For V2O3 (R-3c), the aim is to find the pressure at which the volume per atom comes to 9.807 Å³ within 0.020 Å³. Calculations with r2SCAN, carried out in VASP, settle the matter. The search is confined to the settings 0, 3, 6 and 9 GPa, since these are the only ones at which a run can be made.

Starting at 0 GPa, one obtains 10.058 Å³. It is known that pressure lowers the volume per atom. With the current value too high, this fixes the side on which the search must continue, and the run with 3 GPa returned 9.931 Å³. A linear estimate from the last two results places the target at about 5.9 GPa, so the next run is made at 6 GPa, the closest setting available, and gives 9.813 Å³. This meets the target 9.807 Å³ within the tolerance, which concludes the search after three runs.